### Matching a wanted change in volume per atom within a set of point defects in crystals that contain molybdenum

We looked for a crystal with a change in volume per atom of −1.590 %, within 0.200 %, among 14 point defects in crystals that contain molybdenum. Each candidate was calculated in turn with rVV10 in the unnamed plane-wave code.

The distance to the site's neighbours of each candidate was known from earlier calculations and is listed in the following table.

```
candidate    crystal structure                                                              defect  mean distance to neighbours (Å)
WMo2Te4Se2               P-6m2                                           P-doped, cell of 36 atoms                           2.3940
W3MoSe8                   Imm2                                          In-doped, cell of 24 atoms                           2.7145
TiMo3Te2Se6               Imm2                                           P-doped, cell of 24 atoms                           2.3952
WMo3Te4Se4                P3m1                                           S-doped, cell of 36 atoms                           2.4402
MoO3                      Pnma                                                               25% V                           1.8081
PtMoTe4                  P-6m2                                          Fe-doped, cell of 24 atoms                           2.7136
MoTeSe                   P-6m2                                          Br-doped, cell of 24 atoms                           2.7043
NbMoS4                   P-6m2  Re-doped, +3% biaxial strain in the (0001) plane, cell of 24 atoms                           2.4391
W3MoTe8                  P-6m2                                                            4.17% As                           2.5654
WMoTe2S2                    Cm                                          Sb-doped, cell of 36 atoms                           2.8472
WMoSn2S8                  Pmm2                                          Ga-doped, cell of 24 atoms                           2.6229
WMoSe4                   P-6m2                                          As-doped, cell of 24 atoms                           2.5808
WMo3O12                     Pm                                                             8.33% N                           1.8454
Mo4Te5S3                    Cm                                          Cl-doped, cell of 24 atoms                           2.5657
```

Among point defects in crystals that contain molybdenum, a larger distance to the site's neighbours had mostly gone with a larger change in volume per atom in earlier results. The choice of candidates followed this trend.

The search began with Sb-doped WMoTe2S2, which gave 2.642 %. Too high a value led to WMo3O12 with 8.33% N, whose distance to the site's neighbours of 1.8454 Å was smaller. The calculation gave 0.813 %. The result exceeded the target, and a candidate with a smaller distance to the site's neighbours was chosen, MoO3 with 25% V at 1.8081 Å. This gave −1.500 %. After three runs, MoO3 with 25% V was found to meet the target, with −1.500 %.